# Finding the pressure that gives Ca3Ga (Fm-3m) a chosen mean nearest-neighbour distance

Our task is to find the pressure for which the mean nearest-neighbour distance of Ca3Ga (Fm-3m) comes to 3.2823 Å, allowing a deviation of 0.0100 Å. The calculations are done with BLYP in VASP 6.6.1. Keep in mind that the search is limited to the settings 0, 2, 4 and 6 GPa, because runs can only be carried out at these.

A first run at 0 GPa returns 3.4415 Å. The result so far is too high. Since pressure usually brings the atoms closer together, the next setting should lie on the side that corrects this, so we ran 2 GPa, which gave 3.3530 Å. A linear estimate from the last two runs puts the target at roughly 3.6 GPa. The nearest setting available is 4 GPa, and the run there yields 3.2864 Å. This meets the target: at 4 GPa, the value is 3.2864 Å. The search took three runs.